# Isotropic strain as a means of setting the shortest interatomic distance of MgTe (zinc blende)

Using the unnamed code and PBE, a series of runs was performed on MgTe (zinc blende) to locate the isotropic strain at which its shortest interatomic distance equals 2.808 Å within 0.004 Å. Runs can be carried out at -1, -0.5, 0 and +2 % and at no other settings.

Starting at 0 %, the calculation returns 2.819 Å. The result up to this point is too high. Given that stretching the lattice lengthens the bonds, the setting -1 % is taken next, and it gives 2.790 Å. The last two runs, joined by a straight line, point to approximately -0.38 %. At -0.5 %, the closest available setting, the value is 2.805 Å. As this lies within the tolerance around the target value, 2.808 Å, the search stops here after three runs.